The task was to find which of 14 crystals of space group Cmmm that contain germanium had a formation energy of -0.4457 eV/atom, within 0.1000 eV/atom. The formation energy was calculated with PBE in SIESTA for one candidate at a time.

The following table gives the volume per atom of the candidates, which had been calculated earlier.

| candidate | volume per atom (Å³) |
|---|---|
| ZnGe3O4 | 12.8 |
| HfGeO4 | 11.5 |
| TiGeSe4 | 24.5 |
| GePbSe4 | 29.4 |
| GePbS4 | 24.7 |
| TiGeO4 | 10.4 |
| ZrHfCo4Ge4 | 14.8 |
| MgZnGe2O4 | 12.1 |
| Ni5Ge3 | 12.2 |
| Zr2SiGeO8 | 11.1 |
| Ta4Si3Ge | 16.2 |
| Si2GeSnO8 | 9.7 |
| Hf2SiGeO8 | 10.9 |
| SiGeSn2O8 | 10.9 |

The choice was guided by earlier results for crystals of space group Cmmm that contain germanium, in which a larger volume per atom was mostly found together with a higher formation energy.

I started with Si2GeSnO8, which gave -1.8850 eV/atom. This was too low, so a crystal with a larger volume per atom was chosen next: Ta4Si3Ge, whose volume per atom was 16.2 Å³. It gave -0.1863 eV/atom. A linear estimate based on the last two results gave a volume per atom of about 15.2 Å³. The closest remaining candidate, ZrHfCo4Ge4 at 14.8 Å³, gave -0.3816 eV/atom. This crystal was therefore the one sought, found after three runs.